**A screen of crystals of four elements by density**

We looked among 12 crystals of four elements for one whose density came to 7.38 g/cm³, within 0.20 g/cm³, calculating one candidate after another with PBE in VASP 6.6.1.

The known mean atomic mass of the candidates is shown in the following table.

```
candidate            mean atomic mass (u)
Ca2TiSiP4 (P-42m)                    35.0
Hf4Si4HO16 (C2)                      43.3
MgCd2TeSe2 (P6/mmm)                  89.1
CaAlBrCl3 (P3m1)                     42.2
ScAl2Sb2As (P4/mmm)                  69.6
Ga2GeSeS4 (I-42m)                    52.4
AgPtC2N2 (P-1)                       59.2
Rb2Tl4HgSn (I-42m)                  163.5
Li4NbBeP3 (P-43m)                    24.7
Na3GeBH2 (P4/mmm)                    22.1
Na2Ta2AlSi (P4/mmm)                  77.2
MgZn2TeS2 (P-4m2)                    57.8
```

Earlier results for crystals of four elements showed that those with a higher mean atomic mass mostly had a higher density, and this guided the choice. ScAl2Sb2As was calculated first. Its density came to 4.10 g/cm³. Too low, and the search moved to a higher mean atomic mass, choosing Rb2Tl4HgSn (163.5 u), which gave 7.25 g/cm³. With that result, the search had found its crystal after two runs.